Finding the isotropic strain that gives TiPt3 (Cu3Au type) a desired pressure

This section seeks the isotropic strain at which TiPt3 (Cu3Au type) attains a pressure of 23.0 GPa, to within 1.0 GPa, using PBEsol as implemented in the unnamed code. Calculations are available only at -3, -2.4, -1.8, -1.2 and -0.6 %, so the answer can be given only in terms of these settings.

Starting at -1.2 %, the first run returns 10.5 GPa.

The present value is too low. Given that compressing the lattice raises the pressure, the appropriate step is towards -1.8 %, and the run at that setting returned 16.6 GPa.

From a straight line through the last two results, the target should be reached at about -2.43 %, and the run at the nearest available setting, -2.4 %, yields 23.2 GPa.

Since this agrees with the target of 23.0 GPa within the tolerance, no further runs are needed.